### Exercise: setting the lattice parameter c of ZnIn2Te4 (I-4) by changing the share of In replaced by Ga

We want to know at which share of In replaced by Ga the lattice parameter c of ZnIn2Te4 (I-4) comes to 5.97 Å, allowing 0.01 Å either way. PBEsol calculations in VASP will tell us. Keep in mind that runs exist for 0, 25, 50, 75 and 100 % only.

Starting at 100 %, we obtain 5.94 Å.

Our first run sat at the end of the range of settings, and its value came out too low. Only settings on one side remain, so we try 50 % next, which gives 5.99 Å.

A straight line through the last two runs reaches the target at about 70 %. The nearest available setting is 75 %, which gives 5.97 Å.

This lies within the tolerance of the target, so no further runs are needed.